This section determines the share of As replaced by P required for Ga7Sb3As4 (R3) to reach a density of 4.90 g/cm³ within 0.02 g/cm³. All runs were performed in the unnamed plane-wave code at the PBE level. No settings other than 0, 25, 50, 75 and 100 % are accessible in the calculations.

The first setting tested was 0 %, giving 5.20 g/cm³.

The first run was made at the extreme end of the available settings, and its result was too high. Only settings on one side therefore remain, and 25 % was taken next. It gave 5.11 g/cm³.

A linear estimate from the last two results places the target near 83 %. The closest available setting is 75 %, which gave 4.89 g/cm³.

The required value of 4.90 g/cm³ is reproduced within the tolerance. No further settings were tried.